For 10 crystals that contain oxygen, the band gap is computed candidate by candidate with AM05 in ABINIT 10.8.3 until one reaches 4.7 eV within 0.2 eV. Geometries were taken from a preceding LDA relaxation.

The following table lists the known mean atomic mass of each candidate.

| candidate | structure | mean atomic mass (u) |
|---|---|---|
| HfSi2O6 | C222 | 36.74 |
| CdSnO3 | R-3 | 55.82 |
| WClO2 | P4/mmm | 62.82 |
| SiO2 | P4_32_12 | 20.03 |
| Al2O3 | C2/m | 20.39 |
| TiSiO4 | Cmmm | 23.32 |
| GeO2 | P3_121 | 34.88 |
| Ta2O5 | Pmm2 | 63.13 |
| SiGeO4 | Cmmm | 27.45 |
| SnSiO4 | Cmmm | 35.13 |

Among crystals that contain oxygen, previous calculations indicate that those with a higher mean atomic mass mostly have a smaller band gap, which is used to select the next candidate.

Starting with WClO2, the band gap is 0.0 eV.

The value falls short of the target. Al2O3, whose mean atomic mass is lower at 20.39 u, is calculated next. It gives 4.8 eV.

The crystal therefore matches the target of 4.7 eV within tolerance, after two runs.